The question is which of 13 crystals that contain oxygen has a shear modulus of 57.59 GPa, within 1.00 GPa. The shear modulus is calculated for one candidate at a time with PET-OMat-S+D3(BJ) in UPET 0.3.1.

The table below lists the volume per atom of each candidate, as obtained in earlier calculations.

| candidate | volume per atom (Å³) |
|---|---|
| TaVMo2O11 (R3m) | 15.1 |
| PbO (P4/nmm) | 20.1 |
| BaO (rock salt) | 21.6 |
| BaTa2Nb2O11 (R-3m) | 17.1 |
| SnPbO2 (P4mm) | 18.4 |
| BaNb2P2O11 (R-3m) | 15.0 |
| BeMoO4 (F-43m) | 19.8 |
| CdMoSiO6 (P312) | 11.4 |
| SrBiClO2 (Cmcm) | 20.0 |
| LuHO2 (Pa-3) | 9.9 |
| WMoO4 (Cm) | 11.6 |
| BeWO4 (F-43m) | 20.5 |
| LaYV2O8 (I-4m2) | 14.4 |

The choice of the next candidate is guided by earlier results for crystals that contain oxygen, in which a larger volume per atom is mostly accompanied by a lower shear modulus. The first candidate is BeWO4, with a calculated shear modulus of 28.80 GPa. To bring the result up, a candidate with a smaller volume per atom is needed. The next calculation is for LaYV2O8, with a volume per atom of 14.4 Å³, and gives 39.91 GPa. Since the value falls short of the target, the next candidate should have a smaller volume per atom. The calculation for LuHO2, whose volume per atom is 9.9 Å³, gives 65.36 GPa. On a linear estimate from the last two results, the target corresponds to a volume per atom of about 11.3 Å³. The nearest remaining candidate is CdMoSiO6, with 11.4 Å³. It gives 57.98 GPa. The result matches the target of 57.59 GPa within the tolerance, so this crystal is the one sought, found after four runs.